LDA calculations in FLEUR are used to identify, among 11 crystals that contain tantalum, a crystal whose density of states near the Fermi level equals 0.8 states/eV per atom within 0.1 states/eV per atom. One candidate is calculated at a time. Prior to these calculations, all structures were relaxed with PBEsol.

The mean atomic mass of each candidate, known beforehand, is listed below.

| candidate | structure | mean atomic mass (u) |
|---|---|---|
| Ta2Nb | P-3m1 | 151.6 |
| Ba2TiTaO6 | P4/mmm | 59.9 |
| TaHg2 | Cmmm | 194.0 |
| TaRu | P4/mmm | 141.0 |
| Zr2TiTaSi4 | Pmmm | 65.5 |
| TiTaAlC | P-3m1 | 67.0 |
| TaCo4Ir2W | Amm2 | 123.1 |
| TaMoSi3Ge | Amm2 | 72.3 |
| TaNb3Mo2 | P-3m1 | 108.6 |
| TaAlRu2 | P4/mmm | 102.5 |
| Ta3AlC | Pm-3m | 116.4 |

The choice of candidates is guided by earlier results for crystals that contain tantalum, in which those with a higher mean atomic mass mostly show a higher density of states near the Fermi level.

A value of 1.3 states/eV per atom is obtained for Ta2Nb, the first candidate.

A lower mean atomic mass is sought next because the value is too high, and TaAlRu2, with a mean atomic mass of 102.5 u, gives 0.2 states/eV per atom.

From a straight line through the two most recent results, a mean atomic mass of about 129.3 u is expected to meet the target. TaCo4Ir2W (123.1 u) comes closest among those left and gives 0.8 states/eV per atom.

With this value, the target of 0.8 states/eV per atom is reached, and this crystal was taken as the answer after three runs.